Effect of pressure on the change in volume per atom of OsAsP (Pmn2_1)

Target: a change in volume per atom of −3.081 % for OsAsP (Pmn2_1), within 0.200 %. Setting varied: pressure. Method: MACE-MPA-0 in MACE. For this question, the choice is limited to 2, 4, 6 and 8 GPa, since those are the only settings at which runs are possible.

At 8 GPa, the result is −3.552 %. We began at the edge of the range of settings, and the value fell short. The search can only continue on the remaining side, and the next candidate is 6 GPa, giving −2.739 %. Neither 6 GPa nor 8 GPa gives a result within the tolerance, although the target of −3.081 % falls between them and no setting lies in between. The nearer one is 6 GPa, with −2.739 %. Linear interpolation suggests the target would be reached at about 6.8 GPa.